**Finding the strain along [110] under uniaxial stress that gives SrHfO3 (I4/mcm) a chosen transverse strain**

My aim was to find the strain along [110] under uniaxial stress for which the transverse strain of SrHfO3 (I4/mcm) comes to -0.14 % with an accuracy of 0.03 %. I did this with r2SCAN in VASP. Only -1.5, -0.75, +0.75 and +1.5 % could be used as settings in my runs.

The first calculation was at -1.5 %, and the result was 0.27 %. The value so far was too high. Since a crystal that is stretched in one direction usually shrinks across it, I moved to -0.75 %, which gave 0.13 %. Using the last two runs for a linear estimate, I expected the target at roughly +0.70 %. At +0.75 %, the closest setting I had, the result was -0.13 %. The result is within the tolerance, which ended the search after three runs.